This page records a search among 9 crystals of three elements for an elastic constant C12 of 94.15 GPa (tolerance 5.00 GPa). Calculations were done one by one with PBEsol in the unnamed code. From earlier calculations I have the volume per atom for every candidate:

| candidate | structure | volume per atom (Å³) |
|---|---|---|
| Ti2CO | R-3m | 9.774 |
| Ti3Al2Mo3 | R32 | 15.363 |
| Ga6SbAs5 | P3m1 | 23.645 |
| ZrCr2N3 | I4/mmm | 9.896 |
| NbGaCl6 | R-3 | 26.165 |
| MgSn2Br6 | P-31m | 30.665 |
| ZrCo2Si2 | I4/mmm | 13.143 |
| TaMo3N4 | P-6m2 | 10.018 |
| ZrHfCu | I4mm | 18.393 |

Earlier results for crystals of three elements show that those with a larger volume per atom mostly have a lower elastic constant C12. I used this to guide the choice.

The first candidate is TaMo3N4, and its elastic constant C12 comes out as 203.94 GPa.

That is too high, so next is a crystal with a larger volume per atom: Ga6SbAs5, with 23.645 Å³. It gives 41.08 GPa.

Drawing a straight line through the last two results points to a volume per atom near 19.204 Å³. I ran ZrHfCu, with 18.393 Å³, and got 72.53 GPa.

By a straight line through the two latest results, the target lies near a volume per atom of 14.783 Å³. So next is Ti3Al2Mo3, at 15.363 Å³: 134.51 GPa.

After four runs, the search ends without a match. Going by the results so far and the rule I used to pick candidates, the crystal I am after should have a volume per atom between 15.363 Å³ and 18.393 Å³, but none of the untried candidates falls in that range. The closest I got was ZrHfCu, at 72.53 GPa.